Which of 10 crystals of four elements has a formation energy of -0.548 eV/atom, within 0.050 eV/atom? We answer this by calculating candidates one by one with PBEsol in VASP.

The candidates and their known mean atomic mass are these:

```json
[
  {"candidate": "Cd2PbTe2Se", "structure": "Imm2", "mean atomic mass (u)": 127.70},
  {"candidate": "Cr4MoAs4C", "structure": "P3m1", "mean atomic mass (u)": 61.56},
  {"candidate": "La2ScGaO6", "structure": "Fm-3m", "mean atomic mass (u)": 48.85},
  {"candidate": "BaCaIN", "structure": "Pmm2", "mean atomic mass (u)": 79.58},
  {"candidate": "Y3AlInN5", "structure": "Imm2", "mean atomic mass (u)": 47.86},
  {"candidate": "Ta2NbV3N6", "structure": "P-6", "mean atomic mass (u)": 57.64},
  {"candidate": "Ca3Ag3As2P", "structure": "P-62m", "mean atomic mass (u)": 69.41},
  {"candidate": "SnPb5Se3S3", "structure": "Cm", "mean atomic mass (u)": 123.98},
  {"candidate": "GaInTlSb3", "structure": "Imm2", "mean atomic mass (u)": 125.70},
  {"candidate": "Be4CdSe4S", "structure": "Imm2", "mean atomic mass (u)": 49.64}
]
```

For crystals of four elements, a higher mean atomic mass mostly goes with a higher formation energy, as earlier results show. We use this to choose among the candidates.

Starting with La2ScGaO6, we obtain -3.121 eV/atom. The value lies below the target, so the next candidate should have a higher mean atomic mass. We choose Cd2PbTe2Se (127.70 u) and obtain -0.316 eV/atom. The last two results, taken along a straight line, point to a mean atomic mass of about 121.18 u. Among those left, SnPb5Se3S3 with 123.98 u is nearest, and it gives -0.524 eV/atom. This crystal is the one we were looking for, found after three runs.